We want to find the strain along [0001] under uniaxial stress at which MnFe3 (R-3m) has a density of 8.53 g/cm³, within 0.01 g/cm³. The runs are done with PBEsol, using VASP. We should keep in mind that runs can only be made at the following settings: -1.2, 0, +1.2 and +2.4 %.

The first calculation is done at 0 %. It gives 8.61 g/cm³.
The value so far is too high. Since stretching a crystal usually lowers its density, the next setting should lie on the side this indicates, and so we take +2.4 %, which gives 8.51 g/cm³.
The target is enclosed by the runs at 0 % and +2.4 %. A run at +1.2 %, between the two, gives 8.56 g/cm³.
Between the neighbouring settings +1.2 % and +2.4 % the result passes the target of 8.53 g/cm³, yet neither run falls within the tolerance. The best we have is +2.4 %, which gives 8.51 g/cm³. If we interpolate linearly, the target corresponds to about +1.9 %.